Our goal is a minimum direct gap of 2.604 eV for KTaO3 (cubic perovskite), within 0.010 eV, and the setting we can change is the shear strain between [001] and [110]. We find it by running PBEsol calculations in FLEUR MaX-R8.1. These calculations did not relax the structures themselves. The structures had already been relaxed with r2SCAN. We cannot choose any setting we like here. The only ones we can run are 0, +1.8, +3.6 and +5.4 %.

The first run, at 0 %, gives 2.739 eV. A value that is too high at an extreme setting narrows the search a good deal: only the settings on one side are left. Following this, we move on to +3.6 %. The calculation gives 2.599 eV. This is close enough to the target of 2.604 eV, so the search ends after two runs. If we want exactly 2.604 eV, interpolating between the runs gives a setting of about +3.47 %.